We search 10 crystals that contain indium for one with a band gap of 0.982 eV within 0.050 eV, calculating the band gap with PBE+D3(BJ) in PySCF 2.15.1 for one candidate at a time. All crystal structures are relaxed beforehand with PBE. The table collects the mean atomic mass of the candidates, which we know before starting.

| candidate | mean atomic mass (u) |
|---|---|
| AlIn3As4 (Pmm2) | 83.9 |
| InN (wurtzite) | 64.4 |
| AlGa2InP4 (P-42m) | 50.6 |
| AlIn3P4 (Pmm2) | 61.9 |
| In2CdSe4 (I-42m) | 94.0 |
| GaInP2 (P-4m2) | 61.6 |
| AlGaInB3P3N3 (P3) | 31.6 |
| AlGaInP3 (P3m1) | 50.7 |
| AlGaInN3 (P3m1) | 42.3 |
| InAs (zinc blende) | 94.9 |

We rely on earlier results for crystals that contain indium, in which a higher mean atomic mass mostly accompanies a smaller band gap, to select among the candidates.

For AlGaInN3, the first candidate, we obtain a band gap of 1.190 eV. Being above the target, this points to a crystal with a higher mean atomic mass, and AlGaInP3, at 50.7 u, yields 0.974 eV. This meets the target: AlGaInP3 gives 0.974 eV, and the search takes two runs.